**Crystals that contain phosphorus screened for a target band gap**

The aim is to identify, among 15 crystals that contain phosphorus, one with a band gap of 1.08 eV (within 0.05 eV), calculating candidates one after another with PBE+D3 in CP2K. Listed below is the formation energy for each candidate, as known from earlier calculations.

| candidate | formation energy (eV/atom) |
|---|---|
| GaInP2 (Pmc2_1) | -0.34 |
| GaIn2P3 (P3m1) | -0.32 |
| Ga6InSb5P2 (R3m) | -0.18 |
| AlIn2AsP2 (P3m1) | -0.34 |
| AlIn2P3 (I-4m2) | -0.38 |
| GaIn4Sb3P2 (Cm) | -0.19 |
| Al3GaAs2P2 (Pm) | -0.53 |
| MgCuPCl (P4/mmm) | -0.39 |
| AlTlAsP (P3m1) | -0.14 |
| Hg3AsP (P-6m2) | 0.28 |
| Al5GaAsPN4 (P3) | -0.80 |
| BaNa3Sr2P3 (Amm2) | -0.87 |
| Ba3Zn3AsPTeO14 (P3) | -1.99 |
| In4SbAs2P (P-42m) | -0.20 |
| Al3SbAsP (P3m1) | -0.37 |

For crystals that contain phosphorus, earlier results indicate that the band gap is mostly smaller where the formation energy is higher. This relation was used to choose candidates.

For GaIn2P3, the first candidate, the result is 0.44 eV. Since the value is below the target, the next choice is Al5GaAsPN4, whose formation energy is lower at -0.80 eV/atom. The result is 0.59 eV. Since the value falls short, a candidate with a lower formation energy comes next. That is BaNa3Sr2P3 (-0.87 eV/atom), which gives 1.27 eV. No crystal meeting the criterion was found. Taken together, the computed results and the search rule place the required formation energy between -0.87 eV/atom and -0.80 eV/atom, and none of the candidates not yet computed lies in this window. The nearest value obtained was 1.27 eV, for BaNa3Sr2P3.